Crystals that contain germanium: search by density

Among 11 crystals that contain germanium, a crystal is sought whose density is 5.856 g/cm³ ± 0.200 g/cm³. Candidates are calculated one by one with LDA in CP2K 2026.2. Known mean atomic mass of the candidates:

\begin{tabular}{lr}
\hline
candidate & mean atomic mass (u) \\
\hline
MnNi2Ge (Heusler) & 61.24 \\
Si2Ge4SnPb (Fmm2) & 84.07 \\
Ga2SiGeO7 (Cm) & 32.01 \\
Si7Ge (Cm) & 33.65 \\
SiGe2Sn3N6 (C2/m) & 51.13 \\
TiGeO4 (P6\_3mc) & 30.75 \\
InGe2SbTe5 (P3m1) & 113.32 \\
Si8GeSn3 (Cm) & 54.45 \\
Si3Ge2SnN8 (C2) & 32.88 \\
GeO2 (P6\_222) & 34.88 \\
ZnCu2GeTe4 (I-4) & 96.94 \\
\hline
\end{tabular}

Rule from earlier results, limited to crystals that contain germanium: a higher mean atomic mass mostly goes with a higher density. This rule guides the choice.

1. ZnCu2GeTe4 is calculated first. Its density is 6.132 g/cm³.
2. Too high. Next: Si2Ge4SnPb, with a lower mean atomic mass (84.07 u). Result: 5.769 g/cm³.

The target of 5.856 g/cm³ is met by Si2Ge4SnPb, at 5.769 g/cm³, after two runs.